# Finding the strain along [0001] under uniaxial stress that gives Si3Ge5Sn2 (R3m) a chosen mean nearest-neighbour distance

For Si3Ge5Sn2 (R3m), the question is at which strain along [0001] under uniaxial stress the mean nearest-neighbour distance reaches 2.475 Å, within 0.001 Å. Calculations with PBE in GPAW 26.7.0 answer it one run at a time. It helps to keep in mind that the calculations cover just -1.5, -0.75, 0, +0.75 and +1.5 %, and nothing beyond these settings.

The search opens at -1.5 %, with a result of 2.463 Å. The value so far is too low. Since stretching a crystal usually moves its atoms apart, the next setting to try is -0.75 %, on the side this points to. It gives 2.469 Å. Following a straight line through the latest two runs leads to roughly 0.00 %. At 0 %, the closest setting, the value is 2.475 Å. This result is within the tolerance, which brings the search to an end.

The table below lists every run described above, in the order in which it was carried out.

```json
[
  {"strain (%)": -1.5, "mean nearest-neighbour distance (Å)": 2.463},
  {"strain (%)": -0.75, "mean nearest-neighbour distance (Å)": 2.469},
  {"strain (%)": 0, "mean nearest-neighbour distance (Å)": 2.475}
]
```